### Finding the biaxial strain in the (001) plane that gives La2WO6 (I-42m) a set mean nearest-neighbour distance

Using PBEsol in VASP, we searched for the biaxial strain in the (001) plane giving a mean nearest-neighbour distance of 2.061 Å for La2WO6 (I-42m), to within 0.001 Å. The available runs covered -2, -1, 0, +1 and +2 % and no other settings.

The search began at 0 %, with a result of 2.064 Å. Because stretching a crystal usually moves its atoms apart, and the value so far was too high, we moved to -1 %. It gave 2.059 Å. The search ended without a match. -1 % and 0 % were adjacent settings whose results bracketed 2.061 Å, yet both fell outside the tolerance. -1 % came closest with 2.059 Å. Linear interpolation put the target at roughly -0.6 %.